Calculations with PBEsol+U in SIESTA were used to find the biaxial strain in the (001) plane at which the band gap of CaMnF4 (I4/mcm) came to 3.605 eV, to within 0.020 eV. The calculations used structures previously relaxed with PBE. Runs were available for -2.4, -1.2, 0, +1.2 and +2.4 %, and only for these.

At 0 %, the starting point, the result was 3.691 eV. Since the result was too high and a single run gave no direction, a second run followed at -2.4 %. The result was 3.839 eV.

A straight line through the last two runs reached the target at about +1.4 %. The nearest available setting was +1.2 %, which gave 3.610 eV. This was within the tolerance, and the search ended after three runs.